We look for the thickness of a hydrogen-capped film with (111) faces that gives Si (diamond) a minimum direct gap of 2.553 eV, to within 0.020 eV. Each run is an HSEsol calculation in VASP 6.6.1. Structure relaxation was done separately, with PBEsol. Only a limited set of settings is available. It consists of 6.3, 9.4, 12.6 and 15.7 Å.

The first run, at 6.3 Å, gives 2.765 eV.
At the end of the range, the first run gave a value that is too high. That leaves settings on one side only. Next is 12.6 Å, which gives 2.444 eV.
Results at 6.3 Å and 12.6 Å bracket the target. We try 9.4 Å, which lies between them, and get 2.546 eV.
The result matches 2.553 eV within the tolerance. We stop here.